Calculations with LAK, carried out in VASP 6.6.1, are used to find the biaxial strain in its plane that brings the band gap of PbPS3 (single layer) to 2.37 eV, within 0.03 eV. All structures were first relaxed with PBE. Calculations are available only at the following settings: 0, +1, +2 and +4 %.

Starting at 0 % yields 2.61 eV. Too high a value at the very first setting, which lies at one end of the range, leaves settings on one side only. Of these, +2 % is tried next and gives 2.39 eV. With that, the result lies within the tolerance, and the search stops after two runs.